The target is a mean nearest-neighbour distance of 1.8527 Å for WO3 (P6/mmm), with a tolerance of 0.0020 Å. We vary the pressure and calculate each setting with PBEsol in Quantum ESPRESSO 7.5. For this question the available settings are 0, 5, 10, 15 and 20 GPa. Intermediate values cannot be run.

The search begins at 0 GPa, with a result of 1.8983 Å. The result so far is too high, and pressure usually brings the atoms closer together. On that basis the search continues with 5 GPa, which returns 1.8854 Å. Drawing a straight line through the last two results, we expect the target at about 17.7 GPa. The nearest setting we can use is 20 GPa, and it gives 1.8535 Å. That is close enough to the target of 1.8527 Å, and the search stops after three runs.